Search for the biaxial strain in the (001) plane that gives Ni3PtSi4 (Pmc2_1) a target strain normal to the plane

The question is at which biaxial strain in the (001) plane the strain normal to the plane of Ni3PtSi4 (Pmc2_1) reaches -2.2 %, within 0.3 %. Calculations with PET-MAD-S 1.6 in UPET answer it. The set of accessible settings is limited to -3, -1.5, +1.5 and +3 %.

The first setting is +1.5 %. It yields -1.5 %. Status: the value is too high. Known relation: a crystal that is stretched in a plane usually gets thinner across it. Next setting: +3 %. Result: -2.8 %. The search ends without a match. The target, -2.2 %, falls between the results for +1.5 % and +3 %. These two settings are adjacent. Neither lies within the tolerance. The best result is -2.8 %, obtained with +3 %. Interpolating linearly gives about +2.3 %.